The shear modulus of crystals of three elements: a search for a target value

Calculations with MACE-MPA-0 in MACE are used to search 13 crystals of three elements. The target is a shear modulus of 43 GPa, with a tolerance of 3 GPa. One candidate is calculated at a time.

We begin with known results. Earlier calculations provide the mean nearest-neighbour distance of each candidate, as listed below.

| candidate | structure | mean nearest-neighbour distance (Å) |
|---|---|---|
| SrCaBr4 | R-3m | 3.1189 |
| MnMoN | I-4m2 | 2.0423 |
| Mg3Zn2Se5 | Immm | 2.6990 |
| Mn2TeSe | P-6m2 | 2.7581 |
| Nb3PtSi4 | Pm | 2.4820 |
| LuGaO3 | cubic perovskite | 2.0570 |
| Hf2CN4 | P-3m1 | 1.7162 |
| Mn5CdSe6 | C2/m | 2.7086 |
| SrCaO2 | Pnma | 2.3757 |
| ScNbNi2 | Pm | 2.6164 |
| Ta3WN4 | Imm2 | 2.1927 |
| VNiPt | Imm2 | 2.6117 |
| HfCoW | Fmmm | 2.5797 |

The choice is guided by a trend. For crystals of three elements, those with a larger mean nearest-neighbour distance mostly show a lower shear modulus. The starting candidate is Mn5CdSe6. The value obtained is 21 GPa. The result lies below the target. We therefore turn to a crystal with a smaller mean nearest-neighbour distance: HfCoW, at 2.5797 Å. Its value is 44 GPa. For HfCoW, the result of 44 GPa is acceptable. The search is complete.